The question is which of 9 crystals that contain zirconium has a volume per atom of 9.2 Å³, within 0.3 Å³. I calculate the volume per atom with PBE in VASP 6.6.1, one candidate at a time. The mean atomic mass of each candidate is known in advance, as listed here.

```
candidate  structure  mean atomic mass (u)
BaZr2O3         Cmmm                  61.3
Zr3SiO8        P-4m2                  35.8
BaZr2O3         Immm                  61.3
Sc3ZrF2         Pmmm                  44.0
ZrNb2N4         Cmmm                  47.6
ZrAl5N6        P-3m1                  25.8
ZrH5           F-43m                  16.0
BaZr2O5         Cmmm                  50.0
ZrH             Cccm                  46.1
```

My choice follows a trend from earlier results for crystals that contain zirconium: a higher mean atomic mass mostly means a larger volume per atom.

1. I began with BaZr2O5. Its volume per atom comes out as 14.7 Å³.
2. The value lies above the target, which points to a lower mean atomic mass. The next candidate is Zr3SiO8, with 35.8 u, and it yields 11.0 Å³.
3. A linear estimate from the last two results points to a mean atomic mass near 28.9 u. The closest remaining crystal is ZrAl5N6, at 25.8 u, which gives 9.1 Å³.

The result meets the target value 9.2 Å³, so this is the crystal I was looking for.